Finding the pressure that gives NbC (rock salt) a chosen Fermi velocity

Here we search for the pressure that gives NbC (rock salt) a Fermi velocity of 8.59 ×10⁵ m/s, to within 0.01 ×10⁵ m/s. The calculations are done with r2SCAN, using the unnamed plane-wave code. We cannot choose any setting we like here. The only ones we can run are 0, 2.5, 5, 7.5 and 10 GPa.

The first run, at 0 GPa, gives 8.42 ×10⁵ m/s. With 2.5 GPa, the next run gives 8.48 ×10⁵ m/s. We chose this setting because the first run, made at one end of the range, gave a value that was too low, which leaves only the settings on one side. If we draw a straight line through the last two results, it meets the target at roughly 7.1 GPa. We take the closest available setting, 7.5 GPa, and get 8.59 ×10⁵ m/s. This is close enough to the target of 8.59 ×10⁵ m/s, so the search ends after three runs.

The following table gathers the runs we have just walked through, from first to last.

```
pressure (GPa)  mean Fermi velocity (×10⁵ m/s)
0                                         8.42
2.5                                       8.48
7.5                                       8.59
```